Among 12 crystals that contain indium, we look for a Young's modulus of 56 GPa, within 3 GPa. The Young's modulus of each candidate is calculated in turn, with PET-OMat-S in UPET 0.3.1.

Before starting, it helps to look at what is already known. The formation energy of each candidate has been calculated before and is given below.

```
candidate         structure  formation energy (eV/atom)
InAgAu         half-Heusler                      -0.105
In7AsP6                 R3m                      -0.228
In6SbAs2P3               Cm                       0.005
In4SbAsP2              Pmm2                      -0.174
Li4In2CoAg              R3m                      -0.161
V2Zn5In                C222                       0.156
InAlN2                 R-3m                      -0.366
GaIn3                  Cmmm                       0.025
AlIn4P2N3               R3m                      -0.067
GaIn5As6                 Cm                      -0.244
Al3GaIn2SbAs5            Cm                      -0.305
Al3In5P8               C2/m                      -0.040
```

The search is guided by a trend seen in earlier results for crystals that contain indium, where a higher formation energy mostly goes with a lower Young's modulus.

For In6SbAs2P3, our first candidate, the calculation gives 50 GPa. The result is below the target, so the next candidate should have a lower formation energy. We take Al3In5P8, whose formation energy is -0.040 eV/atom, and get 55 GPa. This crystal is the one we were looking for, since its result lies within the tolerance of the target.